Which of 13 crystals that contain oxygen comes to a mean nearest-neighbour distance of 1.7291 Å, within 0.0200 Å? Calculations with MACE-MPA-0+D3(BJ) in MACE 0.3.16, made one candidate at a time, answer this. The following table gives the known mean atomic mass for every candidate.

```
candidate,structure,mean atomic mass (u)
ZrCdO3,R3c,50.3
SiGeO4,Pc,27.5
Na4IrRuO6,C2,40.1
TiO2,P4_2/mnm,26.6
Na2InAgO2,I4mm,50.1
Ba2Sr2ZrHf3O12,P-1,63.4
BaSrHf2O6,R3m,67.8
Zn3Pb5O8,P4mm,85.0
GaIn3Cu4O8,C2/m,49.8
VAsO5,Pmn2_1,29.4
CdSeO4,Pmn2_1,42.6
LaYO3,P3m1,55.2
RbLiTa2O6,Amm2,55.0
```

For crystals that contain oxygen, earlier results indicate that the mean nearest-neighbour distance is mostly larger where the mean atomic mass is higher. I chose the candidates accordingly.

A first calculation for Ba2Sr2ZrHf3O12 gave 2.2094 Å.

As the result was above the target, the next candidate needed a lower mean atomic mass. SiGeO4, with 27.5 u, gave 1.6724 Å.

From the last two results, a linear estimate pointed to a mean atomic mass of about 31.3 u. Among the remaining candidates, VAsO5 was closest, with 29.4 u, and its result was 1.7274 Å.

With this result inside the tolerance, this crystal is the one sought, found after three runs.